Band gap across crystals of space group I-42m: locating a match

Goal: a band gap of 2.46 eV, with a tolerance of 0.20 eV. Candidates: 12 crystals of space group I-42m. Method: r2SCAN+D3(BJ)-ATM in the unnamed plane-wave code, one crystal per run.

The mean nearest-neighbour distance of every candidate is known from earlier calculations and listed below.

| candidate | mean nearest-neighbour distance (Å) |
|---|---|
| BaCaHf2O6 | 2.186 |
| Ge3SnS8 | 2.251 |
| BaCaSn2O6 | 2.166 |
| SrCaTi2O6 | 2.061 |
| Cu2ZnSnS4 | 2.311 |
| GeSn3S8 | 2.338 |
| ZnAg2SnS4 | 2.401 |
| BaSrZr2O6 | 2.218 |
| GaTlCu2S4 | 2.327 |
| In4GeSb2Se | 2.688 |
| BaLi2GeSe4 | 2.542 |
| AlGaCu2S4 | 2.274 |

The choice rests on earlier results for crystals of space group I-42m. There, the band gap is mostly smaller where the mean nearest-neighbour distance is larger.

A first run on AlGaCu2S4 returns a band gap of 1.36 eV. Below target, so BaCaSn2O6 is chosen for its smaller mean nearest-neighbour distance of 2.166 Å. It yields 2.46 eV. Done in two runs: this crystal is the one that was looked for.